This part asks at which shear strain between [110] and [001] the Fermi velocity of ZrC (rock salt) comes to 5.332 ×10⁵ m/s, with a tolerance of 0.020 ×10⁵ m/s. To answer this, calculations were run with PBEsol in the unnamed plane-wave code. Calculations can only be carried out at the following settings: 0, +1.12, +2.25 and +3.38 %.

A first run is made at 0 %, and it gives 5.633 ×10⁵ m/s. Since the first result was too high and it came from the setting at the very end of the range, the search had to move in the only direction left. This led to +1.12 %, which gave 5.493 ×10⁵ m/s. The last two results suggest, using a straight line, that the target lies at about +2.4 %. The run at +2.25 %, the nearest available setting, gives 5.388 ×10⁵ m/s. A linear estimate from the last two runs gives about +2.9 %. The next run is therefore made at +3.38 %, the nearest available setting, and gives 5.328 ×10⁵ m/s. This result is close enough to the target of 5.332 ×10⁵ m/s, and the search stops after four runs.